For TiSiC2 (P-4m2), we look for the biaxial strain in the (110) plane at which the density comes to 3.542 g/cm³, allowing 0.004 g/cm³ either way. We use PBEsol in Quantum ESPRESSO for each calculation. For this question, the runs are limited to -2, -1, 0, +1 and +2 %. Other settings cannot be computed here.

For a start, we try 0 %, which gives 3.572 g/cm³.

The value so far is too high. Since stretching a crystal usually lowers its density, the next run uses +1 %, and it gives 3.554 g/cm³.

If we draw a straight line through the last two results, it hits the target at about +1.7 %. We run the nearest available setting, +2 %, and get 3.540 g/cm³.

This result is within the tolerance, and we are done after three runs.

To sum up, this table shows each run we made, in the same order as in the text.

| strain (%) | density (g/cm³) |
|---|---|
| 0 | 3.572 |
| 1 | 3.554 |
| 2 | 3.540 |